Which of 8 crystals of space group P-6 has a shear modulus of 59 GPa, within 2 GPa? We calculate the shear modulus for one candidate at a time, using MACE-MPA-0 in MACE 0.3.16.

Earlier calculations give the volume per atom for each candidate. They are listed in the table below.

| candidate | volume per atom (Å³) |
|---|---|
| Hf3Ge3N8 | 14.8 |
| LaCeCl6 | 27.0 |
| Zr12AlInCo2Sb2 | 21.0 |
| Hf3Co3Si2Ge | 14.8 |
| CaHgGeSe3 | 32.9 |
| Ti3CrW2N6 | 10.2 |
| Pd3Ru3Si2Ge | 14.2 |
| Co4AgRh | 12.9 |

For crystals of space group P-6, earlier results show that the volume per atom and the shear modulus mostly move in opposite ways. So a larger volume per atom points to a lower shear modulus. I chose candidates with this in mind. Our first candidate is CaHgGeSe3, with a calculated shear modulus of 3 GPa. The result is below the target. The next candidate should have a smaller volume per atom. We choose Hf3Ge3N8, at 14.8 Å³. It gives 24 GPa. That value is too low. We move to a smaller volume per atom and take Ti3CrW2N6, whose volume per atom is 10.2 Å³. The result is 62 GPa. Fitting a straight line to the last two results, we expect the target at a volume per atom of about 10.6 Å³. The best match left is Co4AgRh, with 12.9 Å³. This gives 59 GPa. This result is within the tolerance, so the search is over. This is the crystal we wanted.